This search varies the share of Na replaced by Li for NaCNO (R3m). The target is a lattice parameter a of 5.9871 Å, give or take 0.0300 Å. The calculations use MACE-MPA-0+D3(BJ) in MACE. Runs are possible only at 0, 33.3, 66.7 and 100 %.

A run at 33.3 % comes first. It gives 6.0738 Å. Too high so far. To find the direction, we try 0 %. The result is 6.1964 Å. The last two runs, joined by a straight line, hit the target near 57 %. The closest available setting is 66.7 %, which gives 5.9980 Å. This is within the tolerance of the target, 5.9871 Å. The search ends here, after three runs.